Matching a wanted formation energy among crystals that contain sodium

The task: find among 10 crystals that contain sodium one whose formation energy is -1.1276 eV/atom, within 0.1000 eV/atom. I worked through the candidates one at a time with SevenNet-0 in SevenNet 0.13.0.

Before choosing, it helps to look at the volume per atom of the candidates, which earlier calculations have already supplied. The table below gathers them.

| candidate | structure | volume per atom (Å³) |
|---|---|---|
| Na2PtH4 | I4/mmm | 13.271 |
| RbNaMgF4 | P4/mmm | 17.595 |
| NaLaTi2O6 | I-42m | 11.780 |
| Na4TiO4 | P-1 | 14.532 |
| NaLaHf2O6 | Amm2 | 13.941 |
| Na5Pb2O6 | P-31m | 15.969 |
| Na2MnZnAs2 | P-4m2 | 20.855 |
| KNaO | half-Heusler | 18.843 |
| BaNaHfNbO6 | F-43m | 13.911 |
| NaLaHf2O6 | I-42m | 13.481 |

To pick the next candidate, I leaned on a pattern seen in earlier results for crystals that contain sodium: where the volume per atom is larger, the formation energy is mostly higher as well.

I started with NaLaHf2O6 (I-42m), which gives -3.3023 eV/atom. Falling short of the target, I turned to a crystal with a larger volume per atom, KNaO at 18.843 Å³. It gives -1.0727 eV/atom. This crystal fits the target of -1.1276 eV/atom, and I stopped there after two runs.